Target for Rh3Mo2 (P-3m1): a lattice parameter a of 2.7215 Å, within 0.0030 Å. I change the pressure and calculate each setting with CHGNet 0.3.0 in the chgnet package. I can only run the calculations at 0, 5, 10, 15 and 20 GPa.

At 5 GPa the result is 2.7498 Å. So far the result is too high. I know that pressure usually shortens the lattice parameters, so the next setting to try was 10 GPa. It gave 2.7356 Å. A straight line through the last two runs reaches the target at about 15.0 GPa. The nearest setting available is 15 GPa, which gives 2.7217 Å. This is within tolerance, so the search ends after three runs.